Locating the biaxial strain in the (0001) plane that gives Hf2P (P-62m) a chosen density

The aim is to find the biaxial strain in the (0001) plane at which the density of Hf2P (P-62m) reaches 12.29 g/cm³, to within 0.04 g/cm³. Calculations with PBEsol in VASP are used for this. The available settings are limited to -3, -1.5, 0, +1.5 and +3 %.

The search starts at 0 %, which gives 12.37 g/cm³. Because stretching a crystal usually lowers its density, a value that is too high points towards +1.5 %. That setting yields 12.18 g/cm³. The search ends without a match. The target of 12.29 g/cm³ falls between the results for neighbouring settings 0 % and +1.5 %, yet both miss the tolerance. 0 % comes closest, with 12.37 g/cm³, and linear interpolation puts the target near +0.6 %.